Which of 13 crystals of space group Cm that contain lead has a volume per atom of 23.91 Å³, within 0.50 Å³? To answer this, PET-MAD-S 1.6 calculations are run in UPET 0.3.1 on one candidate after another. The following table gives the mean atomic mass of each candidate, which is known beforehand.

```
candidate,mean atomic mass (u)
Si4Ge4PbC,62
Ge2Pb3C,130
Pb2TeSe,155
PbSnS2,98
Pb2TeS,144
Sr2Pb2BiAs2Cl3,105
Si7Pb9,129
Cd3HgPb2Te4Se2,135
Si3Ge3PbC,65
SnPb5Se3S3,124
Sn2Pb3Te4Se,145
Si3Ge4Pb,73
Au4Pb2SbAs3,155
```

The choice was guided by a trend seen in earlier results for crystals of space group Cm that contain lead, namely that a higher mean atomic mass mostly comes with a larger volume per atom.

As a starting point, PbSnS2 is calculated, giving a volume per atom of 25.93 Å³. With the result too high, Si3Ge3PbC is chosen next for its lower mean atomic mass of 65 u. It gives 19.88 Å³. Since the result lies below the target, the next candidate should have a higher mean atomic mass. This is Si3Ge4Pb, with 73 u, and its calculation gives 23.71 Å³. This value meets the target within the tolerance, so this crystal is the one being looked for.